Calculations with r2SCAN in VASP 6.6.1 are carried out at several values of the strain along [11-20] under uniaxial stress until the volume per atom of ScZn3InO6 (R3m) lies within 0.01 Å³ of 12.64 Å³. Only the settings 0, +1, +2 and +3 % may be used for the runs.

At 0 %, the starting point, the result is 12.56 Å³. Given that stretching a crystal usually gives it more volume, a value that is too low points towards +1 %. The run at that setting gives 12.59 Å³. The straight line through the two most recent results meets the target at about +2.7 %. The nearest possible setting is +3 %, and it gives 12.64 Å³. That result lies within the tolerance, and the search is complete.